### Searching films that contain aluminium for a target band gap

Calculations with PBEsol in CP2K 2026.2, made for one candidate at a time, are to find which of 13 films that contain aluminium has a band gap of 3.49 eV, within 0.10 eV. For each candidate the mean nearest-neighbour distance is already known from earlier work of this kind and appears in the table that follows.

```
candidate       crystal structure                     film  mean nearest-neighbour distance (Å)
AlPt(110)               CsCl type                    6.5 Å                                 2.60
LiAlBr4(100)                 Cmmm                   16.8 Å                                 2.46
AlInSbP(11-20)               P3m1                    6.4 Å                                 2.51
Al2Cu(001)                      –  13 Å, Cu at the surface                                 2.60
AlIn2As2P(010)               Imm2                    6.2 Å                                 2.53
VAlO4(100)                  I-4m2                    7.4 Å                                 1.76
YAl2N3(10-10)               P-3m1                    5.4 Å                                 1.90
Al2O3(0001)                  R-3c                    4.3 Å                                 1.75
Al3In(100)                 I4/mmm                    4.2 Å                                 2.92
Al2NiCu(110)               P4/mmm                    8.2 Å                                 2.47
AlAs(11-20)              wurtzite                    8.1 Å                                 2.45
Al3Co(110)                 P4/mmm                    3.9 Å                                 2.50
AlN(0001)                P6_3/mmc                    6.3 Å                                 1.92
```

The choice of candidates rests on earlier results for films that contain aluminium: in these, a larger mean nearest-neighbour distance usually comes with a smaller band gap. The first candidate is YAl2N3(10-10), whose band gap comes out as 0.00 eV. The value falls short of the target, so the search moves to a smaller mean nearest-neighbour distance, taking Al2O3(0001) (1.75 Å). Its result is 3.52 eV. With this result the search is complete after two runs, and this crystal is the one sought.